Using PBEsol in Quantum ESPRESSO, the volume per atom of BaB6 (Pm-3m) is calculated at several values of the biaxial strain in the (110) plane until it comes to 10.50 Å³, within 0.03 Å³. Only the following settings can be run: -3.6, -2.4, -1.2 and 0 %.

Starting at 0 %, the value comes out as 10.91 Å³. So far the result is too high. From physics we know that stretching a crystal usually gives it more volume. Following that, the next run is at -2.4 %, which gives 10.50 Å³. The run at -2.4 % gives 10.50 Å³, close enough to 10.50 Å³. The search is finished after two runs.